Selecting one of the crystals of space group R-3m that contain arsenic by its band gap

We want a crystal among 11 crystals of space group R-3m that contain arsenic whose band gap is 1.535 eV to within 0.200 eV. Each candidate is calculated separately with r2SCAN in VASP.

The mean atomic mass of each candidate is already known:

| candidate | mean atomic mass (u) |
|---|---|
| Sr3As2O8 | 42 |
| Cu6Sb3As | 82 |
| Sb3As | 110 |
| K4ZnAs2 | 53 |
| K4HgAs2 | 72 |
| K4CdAs2 | 60 |
| Ge3Sn3As8 | 84 |
| K3Cu3As2 | 57 |
| CsAsF6 | 40 |
| GaAlAs2 | 62 |
| AlIn4Sb4As | 105 |

In earlier results on crystals of space group R-3m that contain arsenic, the band gap was mostly smaller for those with a higher mean atomic mass. This trend guides the choice.

K4HgAs2 is calculated first and gives 1.078 eV. The result lies below the target. A crystal with a lower mean atomic mass comes next, GaAlAs2 (62 u), and gives 0.000 eV. The rule of thumb fails for GaAlAs2, whose result is further from the target. Since the mean atomic mass does not tell the whole story, the search continues. Since the value falls short of the target, we pick Sr3As2O8, with a lower mean atomic mass of 42 u. Its result is 4.895 eV. A linear estimate from the last two results places the target near a mean atomic mass of 56 u. The closest candidate left is K3Cu3As2, at 57 u, which yields 1.474 eV. With this result, the crystal fits the target of 1.535 eV, and no further candidates are needed. The search took four runs.